For YScO3 (R-3c), the pressure is varied until the lattice parameter c comes to 14.25 Å within 0.04 Å. Runs use VASP with PBE. The available settings are 0, 2.5, 5 and 10 GPa. Runs at other settings are not possible.

The search starts at 0 GPa with a result of 15.03 Å. So far the value is too high. Given that pressure usually shortens the lattice parameters, 5 GPa is run next and produces 14.62 Å. From a straight line through the last two results, the target lies near 9.5 GPa. At 10 GPa, the closest available setting, the result is 14.26 Å. With this result inside the tolerance, the search for 14.25 Å is complete.